**Finding the pressure at which MgSe (wurtzite) reaches a set density**

Task: set the pressure so that the density of MgSe (wurtzite) is 3.40 g/cm³, within 0.02 g/cm³. Method: PBE. Program: SIESTA. Only the settings 0, 1.5, 3, 4.5 and 6 GPa can be computed.

First run at 0 GPa. Result: 3.12 g/cm³.

Result so far: too low. From physics, pressure raises the density. The search therefore continues with 3 GPa, which gives 3.31 g/cm³.

A linear estimate from the last two runs gives about 4.4 GPa. The run is made at 4.5 GPa, the nearest setting. Result: 3.40 g/cm³.

The target 3.40 g/cm³ is met within the tolerance. The search ends here.